# Which of the crystals of space group C2/m has the wanted Debye temperature

Problem: which of 12 crystals of space group C2/m has a Debye temperature of 465.7 K, to within 10.0 K? We calculate the Debye temperature with PET-OMat-S in UPET 0.3.1, one candidate at a time. Below is the mean atomic mass of each candidate, known before the search starts.

```
candidate    mean atomic mass (u)
TaNb2C3                        67
TaNb4C5                        61
HfNb2WO8                       56
CrWB8                          32
Ni2Pt2W                       138
CoNi5                          59
Co2Cu4Ag                       69
CoNi4Si10                      38
CoNi2Ru                        69
TaNbRe2                       162
Mg3Sn2PbSe6                    83
Nb5Ag3                         99
```

Earlier results for crystals of space group C2/m show that those with a higher mean atomic mass mostly have a lower Debye temperature. We use this to decide which candidate to try next.

The first candidate is TaNbRe2, and its Debye temperature comes out as 342.0 K. The result is below target, so Ni2Pt2W, with a lower mean atomic mass of 138 u, is next. It gives 329.9 K. Against the expected trend, Ni2Pt2W takes us further from the target. The mean atomic mass alone does not decide the outcome, and we go on. As the value falls short of the target, the next candidate is chosen with a lower mean atomic mass. This is Nb5Ag3 (99 u), which yields 249.4 K. The result for Nb5Ag3 moved away from the target, against the rule of thumb. So the mean atomic mass is not all that counts, and we continue the search. With the value too low, the next choice is HfNb2WO8, which has a lower mean atomic mass of 56 u and gives 457.8 K. That makes it the crystal we set out to find.